**Adjusting biaxial strain in the (001) plane to reach a given strain normal to the plane in La2Al3In (Pmm2)**

Goal: a strain normal to the plane of -0.70 % for La2Al3In (Pmm2), within 0.10 %, set by biaxial strain in the (001) plane. All runs are PET-OMAD-S calculations in UPET. Permitted settings for the runs are -2, -1, +1 and +2 %. Intermediate values are not available.

At +2 %, the result is -1.25 %. The current value is too low, and a crystal that is stretched in a plane usually gets thinner across it. The search therefore moves to -1 %. The result there is 0.73 %. The last two runs, joined by a straight line, meet the target at roughly +1.2 %. The next run is at +1 %: -0.67 %. The result lies within the tolerance, and no further runs are needed.